### On the pressure required for a given Fermi velocity in Pb (fcc)

The aim is to find the pressure at which Pb (fcc) has a Fermi velocity of 14.13 ×10⁵ m/s, to within 0.05 ×10⁵ m/s. Calculations were carried out with PBE in GPAW. The available settings are limited to 0, 1, 2 and 4 GPa.

At 0 GPa, the initial calculation yields 13.60 ×10⁵ m/s. With the first run at the outermost setting and its value too low, only settings on the opposite side are left to consider. The next run, at 1 GPa, gives 13.87 ×10⁵ m/s. A straight line through the last two runs reaches the target at about 2.0 GPa. The nearest available setting, 2 GPa, gives 14.11 ×10⁵ m/s. At 2 GPa, the result of 14.11 ×10⁵ m/s is close enough to 14.13 ×10⁵ m/s, and the search is complete.